Selecting from films with (001) faces that contain nitrogen by their ionisation energies

This section searches 9 films with (001) faces that contain nitrogen for a crystal with an ionisation energy of 4.96 eV, to within 0.10 eV. Each candidate in turn is calculated in GPAW 26.7.0 with PBE. The crystal structures had been relaxed beforehand with PBEsol.

Values of the band gap, known from earlier calculations, are available for all candidates and are gathered below.

| candidate | crystal structure | film | band gap (eV) |
|---|---|---|---|
| GaN(001) | rock salt | 12.7 Å | 0.27 |
| Sc3Al2N5(001) | Immm | 22.8 Å | 0.52 |
| CsCNO(001) | Pnma | 11.2 Å | 4.44 |
| YScInN3(001) | – | 10 Å, Y at the surface | 0.52 |
| Ta2VN5(001) | – | 10 Å, V at the surface | 0.97 |
| Ta3N5(001) | – | 10 Å, Ta at the surface | 1.21 |
| Li4NF(001) | I4_1/a | 4.9 Å | 0.79 |
| AlGaInN3(001) | P2_1 | 9.8 Å | 1.69 |
| Sc2InN3(001) | – | 10 Å, Sc at the surface | 0.68 |

Earlier results for films with (001) faces that contain nitrogen show that those with a larger band gap mostly have a higher ionisation energy. This trend guides the choice of candidates.

1. The first candidate is YScInN3(001), whose ionisation energy comes out at 2.82 eV.
2. Since the value falls short of the target, the search moves to AlGaInN3(001), whose band gap of 1.69 eV is larger. Its result is 6.13 eV.
3. A linear estimate from the two latest results places the target near a band gap of 1.28 eV. Among the remaining candidates, Ta3N5(001) (1.21 eV) is closest, and its result is 4.68 eV.

No further candidate remains whose band gap lies between 1.21 eV and 1.69 eV, the range in which the results so far and the rule of the search locate a crystal with 4.96 eV. The best approach to it was made by Ta3N5(001), at 4.68 eV, and the search is concluded.